Selecting from single layers by electron affinity

Which of 14 single layers has an electron affinity of 1.1 eV, within 0.1 eV? We calculate the electron affinity one candidate at a time with HSE06 in VASP. Before these calculations, PBE+D3(BJ) relaxes the crystal structures. Earlier calculations give the band gap of each candidate, as the following table lists.

| candidate | band gap (eV) |
|---|---|
| Hf3TiS8 | 1.51 |
| HfSe2 | 1.20 |
| P2Se3 | 2.69 |
| HfTiS4 | 1.12 |
| CdF2 | 5.90 |
| TaVO5 | 3.42 |
| ZnPTe3 | 1.21 |
| CdBr2 | 4.52 |
| Si3As2O9 | 6.79 |
| CdCl2 | 5.39 |
| GaTe | 2.21 |
| TiS3 | 1.14 |
| WMoTe2Se2 | 1.79 |
| SnSe2 | 1.42 |

Earlier results on single layers guide the search. In that group, crystals whose band gap is larger mostly have a smaller electron affinity. CdBr2 comes first. Its electron affinity is 3.5 eV. That is too high, so we take a crystal with a larger band gap: Si3As2O9, with 6.79 eV. It gives 1.1 eV. Si3As2O9 yields 1.1 eV and meets the target. The search takes two runs.